We seek the thickness of a film with (11-20) faces at which GaIn3N4 (R3m) has an electron affinity of 3.89 eV, within 0.03 eV. The calculations use HSE06 in the unnamed plane-wave code. The crystal structures were relaxed beforehand with PBEsol. The available settings are 3.4, 5.2, 6.9 and 8.6 Å. No others can be used.

The first run is at 8.6 Å. It gives 4.43 eV. An extreme setting was tried first. The value there is too high. Only one direction is left open. Setting 5.2 Å is run next. It yields 4.27 eV. The step helped, but not enough. We continue to 3.4 Å. This gives 3.87 eV. The target of 3.89 eV is met within the tolerance. The search stops here.